**Search among films that contain selenium for a set electron affinity**

Goal: among 12 films that contain selenium, find one with an electron affinity of 5.3 eV (tolerance 0.1 eV). Each candidate is calculated separately in GPAW at the HSE06@PBE level. Structures used here were first relaxed at the PBE level.

From previous calculations, the band gap of each candidate is listed below.

| candidate | crystal structure | film | band gap (eV) |
|---|---|---|---|
| Ge2SnTeSe2(11-20) | P3m1 | 6.2 Å | 1.00 |
| Zn2TeSe(11-20) | P3m1 | 4.2 Å | 3.51 |
| PbSeO3(001) | P2_1/m | 19.2 Å | 4.18 |
| ZnCdSe2(11-20) | R3m | 12.6 Å | 2.10 |
| SnPbSeS(11-20) | R3m | 8.5 Å | 1.48 |
| Cd5Te3Se2(110) | – | 12 Å, Se at the surface | 1.57 |
| RbLuSe2(11-20) | R-3m | 6.2 Å | 2.45 |
| Te5Se(100) | C2 | 5.8 Å | 0.42 |
| BaPbSeS(11-20) | R3m | 4.5 Å | 3.07 |
| Na2Nb2SeO5(10-11) | – | 9 Å, Se at the surface | 3.80 |
| Bi2Sb2Te3Se3(010) | Cm | 4.2 Å | 2.38 |
| MgSe(110) | rock salt | 7.8 Å | 2.18 |

Choice of candidate uses a trend from earlier results: among films that contain selenium, those with a larger band gap mostly have a smaller electron affinity.

First candidate: BaPbSeS(11-20), with an electron affinity of 1.7 eV. The result is below target. Next comes Te5Se(100), whose band gap is smaller at 0.42 eV, and it gives 5.3 eV. Match found. The search ends with this crystal.